Strain along [001] under uniaxial stress as a control on the mean nearest-neighbour distance of BaSrZr2O6 (Amm2)

This exercise finds the strain along [001] under uniaxial stress giving BaSrZr2O6 (Amm2) a mean nearest-neighbour distance of 2.2357 Å, within 0.0010 Å. All runs are r2SCAN calculations in the unnamed code. The calculations can be set up for the following settings and no others: -2.4, 0, +1.2 and +2.4 %.

At +1.2 %, the first calculation yields 2.2275 Å. Too low, but a single point does not tell the direction. The second run, at +2.4 %, gives 2.2195 Å. The linear estimate from the last two runs is about 0.0 %. We use the closest setting, 0 %, and get 2.2358 Å. With 2.2358 Å at 0 %, the target of 2.2357 Å is met after three runs.